Setting the mean nearest-neighbour distance of Na (bcc) through the choice of pressure

Task: find the pressure at which Na (bcc) has a mean nearest-neighbour distance of 3.3261 Å ± 0.0300 Å, using r2SCAN+D3(BJ) in VASP. Runs can be done only at 0, 2, 4 and 6 GPa.

We start at 4 GPa and obtain 3.2670 Å.

The value so far is too low. Since pressure usually brings the atoms closer together, the next setting is 0 GPa, which gives 3.6387 Å.

With the target bracketed by 0 GPa and 4 GPa, the next setting is 2 GPa, which gives 3.3933 Å.

The search ends without a match. 2 GPa and 4 GPa are adjacent settings whose results bracket 3.3261 Å, but neither is within the tolerance. Closest: 4 GPa, giving 3.2670 Å. A straight line between the two reaches the target near 3.1 GPa.